### Selecting a crystal by maximum atomic spin moment from crystals that contain cobalt

Candidates come from a set of 12 crystals that contain cobalt, and PBE calculations in GPAW give the maximum atomic spin moment of each in turn until one reaches 2.724 μB, within 0.090 μB. A relaxation with LDA precedes these calculations and supplies the crystal structures. Earlier calculations provide the following values of the density of states near the Fermi level for the candidates.

```
candidate	structure	DOS within 0.2 eV of the Fermi level (states/eV per atom)
Fe5Co3Pt2	P4/mmm	0.74
CoWAs	P4/nmm	0.87
Co2NiCu	Cm	1.08
FeCoPb2O6	Fm-3m	0.59
AlCo2Mo	Heusler	0.85
VAlFeCo	F-43m	0.76
NbAlCo6	P4/mmm	1.19
MnFeCo6	P4/mmm	1.45
Fe7Co	Im-3m	0.86
FeCoRuSi	F-43m	0.53
InCoCuAu	F-43m	0.66
Mn2Co4GeSb	R-3m	0.36
```

The choice follows a trend in earlier results for crystals that contain cobalt: where the density of states near the Fermi level is higher, the maximum atomic spin moment is mostly smaller. A calculation on Co2NiCu opens the search and returns 1.581 μB. Too low, so we turn to Fe5Co3Pt2, whose density of states near the Fermi level of 0.74 states/eV per atom is lower. It gives 2.715 μB. This crystal matches the target of 2.724 μB, so no further candidate is needed.